At which biaxial strain in the (001) plane does the band gap of Mg3ZnO4 (Pm-3m) reach 2.52 eV, within 0.01 eV? Calculations with PBEsol+U in Quantum ESPRESSO answer this. The geometries come from an earlier relaxation with PBE. The calculations can be done at -1, 0, +1 and +2 % only.

At +1 %, the first run yields 2.38 eV. This value is too low. With only one run, the direction is open. A second run at 0 % gives 2.50 eV. The last step went the right way but not far enough. So the next run is at -1 %, further on. It gives 2.52 eV. This is within the tolerance, and the search ends.

Each run is listed in the table below, in sequence.

| strain (%) | band gap (eV) |
|---|---|
| 1 | 2.38 |
| 0 | 2.50 |
| -1 | 2.52 |